## Biaxial strain in the (001) plane and the volume per atom of LiPtSi (half-Heusler): locating a target value

We want the volume per atom of LiPtSi (half-Heusler) to be 15.500 Å³, within 0.010 Å³. The question is which biaxial strain in the (001) plane gives this. Calculations with AM05 in SIESTA answer it. The allowed settings are 0, +1, +2 and +3 %. We cannot run a calculation at any other setting.

At +3 %, the first calculation gives 15.710 Å³.

We have a value that is too high. It is known that stretching a crystal usually gives it more volume. This points to +1 % as the next setting. That run gives 15.502 Å³.

This value is close enough to the target of 15.500 Å³. The search stops here.